We want to find the biaxial strain in its plane at which HfTaSe4 (single layer) attains a film height of 3.368 Å, to within 0.010 Å. This is done with a series of calculations using PET-OMat-S in UPET. In answering it, we can draw only on calculations at -3, -1.5, 0, +1.5 and +3 %, the settings at which runs are possible.

At 0 %, the initial run gives a value of 3.266 Å. The value so far lies below the target. Since one run cannot show the direction to go, we try -1.5 % next and obtain 3.314 Å. The linear estimate based on the two most recent runs is about -3.2 %. Since -3 % is the nearest setting available, we calculate there and find 3.363 Å. The result is close enough to the target value of 3.368 Å to fall within the tolerance, and the search is complete after three runs.